At what share of Na replaced by Li does the density of Na3Sb (P6_3/mmc) come to 2.841 g/cm³, give or take 0.008 g/cm³? This search answers the question with PBEsol calculations run in GPAW. Runs are available at 0, 33.3, 50, 83.3 and 100 % and at no other settings.

At 33.3 %, the starting point, the calculation yields 2.815 g/cm³. The result is lower than wanted. Which way to move is not yet known from one run, so the next calculation is at 0 %. It gives 2.751 g/cm³. The linear estimate from the last two runs is about 47 %. The nearest setting we can use is 50 %, and it gives 2.836 g/cm³. The result is close enough to the target of 2.841 g/cm³, and no further runs are needed.